Minimum optical phonon frequency across crystals that contain germanium: finding a match to the target

The aim is to find, among 13 crystals that contain germanium, a crystal whose minimum optical phonon frequency is 135.2 cm⁻¹ to within 7.0 cm⁻¹. Each candidate is calculated in turn with r2SCAN+D3(BJ) using the unnamed code. The table below lists the volume per atom for each candidate, taken from earlier calculations.

```
candidate  structure  volume per atom (Å³)
GeSiC2         P-6m2                 15.02
Ca2SiGeN4        I-4                 12.36
SiGeSn2O8       P2/m                 10.19
Ba2SiGeN4        I-4                 14.92
ThGeO4        I4_1/a                 12.68
Si3GeO8         C2/m                  8.09
HfGeO4          Cmmm                 10.89
GeS2            Ibam                 25.84
La2MgGeO6        R-3                 11.61
GeSnSe2S2         Pm                 22.97
MgGeP2         I-42d                 21.73
GeO2          P3_121                 13.32
Mg2SiGeN4        I-4                 11.00
```

Among crystals that contain germanium, earlier results indicate that a larger volume per atom usually goes with a lower minimum optical phonon frequency. That trend is used to guide the search.

First up is La2MgGeO6, with a result of 43.0 cm⁻¹. As the result lies below the target, the search continues with Si3GeO8, where the volume per atom is smaller at 8.09 Å³, and obtains 213.0 cm⁻¹. From a straight line through the last two points, the target should lie at a volume per atom of around 9.70 Å³. SiGeSn2O8, at 10.19 Å³, is the closest of those left and gives 134.4 cm⁻¹. Since this meets the target value 135.2 cm⁻¹, the search is finished.